**Screening crystals that contain aluminium by shear modulus**

This memo tracks a search through 10 crystals that contain aluminium for a shear modulus of 39 GPa, within 1 GPa. Each candidate is run separately with PET-MAD-S 1.6 in UPET.

We already have the volume per atom of every candidate from earlier calculations. The table sums it up.

| candidate | volume per atom (Å³) |
|---|---|
| YAl (CsCl type) | 23.43 |
| AlGaIn2P4 (Pm) | 22.91 |
| AlIn2AsP2 (Cm) | 24.65 |
| AlNi (CsCl type) | 11.73 |
| Al3InSb2P2 (Pmm2) | 25.92 |
| Al4CuPt (R-3m) | 16.65 |
| Al2Ga2BiSb3 (Pmm2) | 29.95 |
| Li2ZnAl (F-43m) | 14.74 |
| AlGa2In2As5 (R3m) | 25.05 |
| AlCuAg4 (Pm) | 15.95 |

Earlier work on crystals that contain aluminium gives a useful rule of thumb: larger volume per atom, mostly lower shear modulus. That is what steers the next pick.

The first candidate is AlNi, and its shear modulus comes out at 74 GPa. The result is above target, so a larger volume per atom is called for. Al3InSb2P2 has 25.92 Å³ and comes out at 31 GPa. The straight line through the two most recent results hits the target at about 23.28 Å³ in volume per atom. Nearest remaining is YAl, at 23.43 Å³, giving 39 GPa. So this is the one, and the search ends here.